## How to find the pressure that gives VN (rock salt) a wanted volume per atom

We want to find the pressure at which VN (rock salt) has a volume per atom of 8.52 Å³, allowing 0.02 Å³ either way. Each run is a calculation with r2SCAN in the unnamed code. Runs are available at -2, -1, 0, 1.8, 4.2, 9, 18, 30, 45 and 60 GPa and at no other settings.

We start at 60 GPa and get 7.53 Å³.

Our current value is too low. Because pressure lowers the volume per atom, the next run uses 4.2 GPa, and the result is 8.52 Å³. This result is close enough to the target, so the search stops after two runs.